## A screen of crystals that contain selenium for a desired minimum direct gap

Among 15 crystals that contain selenium, the search is for a crystal with a minimum direct gap of 0.99 eV, within 0.05 eV, and the candidates are taken one by one and calculated with r2SCAN+D3(BJ) using GPAW 26.7.0.

Each candidate's mean atomic mass is available beforehand and is given in the following table.

| candidate | mean atomic mass (u) |
|---|---|
| MgCd3Se2S2 (Cmm2) | 72.9 |
| Mo2SeS3 (Cm) | 61.2 |
| Mo4Se7S (Pm) | 80.7 |
| Zr3Se4S2 (P-3m1) | 72.6 |
| W2MoSe3S3 (Cm) | 88.5 |
| Mo4Se3S5 (Cm) | 65.1 |
| Mo4Te6SeS (Pm) | 105.0 |
| W3SeS5 (Cm) | 87.9 |
| Pt2SnSe4S2 (C2) | 98.8 |
| Sb4Te2Se3S (Cm) | 101.1 |
| ZrSe3 (P2_1/m) | 82.0 |
| BiSbTeSe2 (R3m) | 123.3 |
| Mo2Se3S (P3m1) | 76.8 |
| Zr3Se2S4 (P-1) | 62.2 |
| Sb2TeSe2 (C2/m) | 105.8 |

Earlier results for crystals that contain selenium show that those with a higher mean atomic mass mostly have a smaller minimum direct gap, and this trend guides the choice of candidates.

The first candidate is Mo4Se7S, and its minimum direct gap is calculated to be 1.30 eV.

Since this is too high, a crystal with a higher mean atomic mass is taken next: W2MoSe3S3, with a mean atomic mass of 88.5 u, which gives 1.64 eV.

Against the rule of thumb, W2MoSe3S3 takes the value further from the target, so the mean atomic mass evidently does not decide the outcome on its own. The search goes on from here. With the value too high, the next choice is Sb2TeSe2, which has a higher mean atomic mass of 105.8 u and gives 0.18 eV.

A linear estimate based on the last two results suggests a mean atomic mass of about 96.2 u. Of the remaining crystals, Pt2SnSe4S2 (98.8 u) lies nearest to this, and its result is 0.96 eV.

With this result, the crystal in question is identified as the one that was sought, after four runs in total.